## Ba2ZrTaO6 (P4/mmm): finding the strain along [100] under uniaxial stress that gives a chosen volume per atom

For Ba2ZrTaO6 (P4/mmm), the volume per atom depends on the strain along [100] under uniaxial stress. Runs with PBEsol in SIESTA are used to find where it equals 13.902 Å³, within 0.020 Å³. Calculations can be run only at the settings -2, -1, 0, +1 and +2 %.

The first run, at -1 %, gives 13.981 Å³. At this stage the value is too high. Because stretching a crystal usually gives it more volume, the search moves to -2 %. The result is 13.896 Å³. This value is close enough to the target of 13.902 Å³. No further run is needed. By interpolation, a value of precisely 13.902 Å³ corresponds to about -1.93 %.